Finding the biaxial strain in the (0001) plane that gives Al6GaSb2As5 (R3m) the strain normal to the plane we want

Here is how I looked for the biaxial strain in the (0001) plane that brings the strain normal to the plane of Al6GaSb2As5 (R3m) to 0.4 %, within 0.1 %. All runs used PBEsol in VASP. Runs are possible at -1.6, -0.8, +0.8 and +1.6 % and at no setting in between.

Starting at +1.6 %, the calculation gave -0.8 %. With the current value too low, and given that a crystal that is stretched in a plane usually gets thinner across it, the sensible next step was +0.8 %. It produced -0.4 %.

Drawing a straight line through the last two results puts the target near -0.80 %, so I went to the closest setting, -0.8 %, and got 0.4 %. Since that falls inside the tolerance, no further runs were needed. In total it took three runs.

In case it helps, the table below has each of these runs, in the order they were made.

```
strain (%),normal strain (%)
1.6,-0.8
0.8,-0.4
-0.8,0.4
```